How to find the strain along [111] under uniaxial stress that gives AlP (zinc blende) a wanted volume per atom

Here we search for the strain along [111] under uniaxial stress that gives AlP (zinc blende) a volume per atom of 20.50 Å³, with a tolerance of 0.02 Å³, by running r2SCAN calculations in VASP 6.6.1. Runs are available at -1, 0, +1 and +2 % and at no other settings.

To begin, we try +2 %. The result is 20.73 Å³. The value so far is too high. We know that stretching a crystal usually gives it more volume, so the next setting to try is 0 %. It gives 20.49 Å³.

This lies within the tolerance, so we are done. An interpolation between the runs puts the exact target of 20.50 Å³ at about +0.08 %.